Finding the pressure that gives ZnS (R3m) a chosen mean nearest-neighbour distance

Here the pressure serves as the setting to be tuned. The goal is a mean nearest-neighbour distance of 2.29 Å for ZnS (R3m), within 0.01 Å, as calculated with PBEsol in Quantum ESPRESSO 7.5. Only the settings 0, 3, 6 and 12 GPa are accessible in the calculations.

The search begins at 0 GPa, which gives 2.32 Å. It is known that pressure usually brings the atoms closer together. With the current value too high, this fixes the side on which the next setting lies. The run at 6 GPa gave 2.27 Å. A straight line through the last two runs reaches the target at about 3.6 GPa. The nearest available setting is 3 GPa, which gives 2.29 Å. This value is within the tolerance. The search ends after three runs.